Task: find the share of B replaced by Ga at which the band gap of BN (zinc blende) reaches 3.587 eV, within 0.100 eV. Each run calculates the band gap with r2SCAN in VASP. Calculations can be run at 0, 25, 50, 75 and 100 % and at no other settings.

At 75 %, the first calculation gives 2.924 eV. This is too low, and one run does not show which way to go, so a second run is made at 25 %. It gives 4.209 eV.

From a straight line through the last two results, the target lies near 49 %. At 50 %, the closest available setting, the result is 3.607 eV. This meets the target 3.587 eV within the tolerance. The search ends here, after three runs.